There are 14 crystals that contain sulfur to choose from. We look for one with a band gap of 1.6 eV, within 0.1 eV. The band gap is calculated with r2SCAN+D4 in the unnamed code, one candidate at a time. Each candidate comes with a known mean atomic mass. Here are the values.

| candidate | structure | mean atomic mass (u) |
|---|---|---|
| MgHg3S2O2 | P3m1 | 90.3 |
| Sb2S3 | Pnma | 67.9 |
| Bi2SI2O | P-4m2 | 120.0 |
| Bi4Se5S | Pm | 126.3 |
| H8C13S | P2/c | 8.9 |
| Cd4SeS3 | P-43m | 78.1 |
| Cd3Hg3Te3SeS2 | Cm | 122.1 |
| In2Se2S | Imm2 | 83.9 |
| Al2TeS2 | I4_1md | 49.1 |
| GaInSeS | P3m1 | 73.9 |
| K3SI | R3 | 55.3 |
| La4TeSO4 | Cmmm | 77.9 |
| Bi4SeS5 | Pm | 107.5 |
| Ga3InS4 | P3m1 | 56.5 |

We know something about crystals that contain sulfur from earlier results. When their mean atomic mass rises, their band gap mostly falls. So a candidate with a higher mean atomic mass likely has a smaller band gap.

1. The first candidate is In2Se2S. Its band gap comes out as 1.2 eV.
2. Too low. We move to a lower mean atomic mass and choose Sb2S3 (67.9 u). The result is 1.5 eV.

This crystal meets the tolerance. The search ends after two runs.